For 10 crystals of space group R-3, the aim is to find one with a mean nearest-neighbour distance of 1.938 Å (tolerance 0.020 Å). The mean nearest-neighbour distance was obtained one candidate at a time, using PET-OMat-S in UPET 0.3.1. Values of mean atomic mass are known in advance for all candidates and are shown below.

| candidate | mean atomic mass (u) |
|---|---|
| Sr2LaFeO6 | 46.6 |
| Li2TaNbO6 | 38.4 |
| Mn3RuS8 | 43.5 |
| Mn3RuTe8 | 107.2 |
| La2MnAlO6 | 45.6 |
| GaNiO3 | 35.3 |
| Mn3RuSe8 | 74.8 |
| La4Zr2HfO12 | 58.3 |
| Li6InAuS4 | 40.1 |
| La2MgSiO6 | 42.6 |

Previous results on crystals of space group R-3 were used as a guide. For these, a higher mean atomic mass has mostly been accompanied by a larger mean nearest-neighbour distance.

1. For Mn3RuS8, taken as the first candidate, 2.265 Å is obtained.
2. Too high a value is obtained, so the search moves to a lower mean atomic mass. Li2TaNbO6, at 38.4 u, gives 1.998 Å.
3. A straight line through the last two results puts the target at a mean atomic mass of about 37.3 u. Of the remaining candidates, GaNiO3 comes nearest (35.3 u), and it gives 1.951 Å.

With the target of 1.938 Å matched within tolerance, the search ends at this crystal after three runs.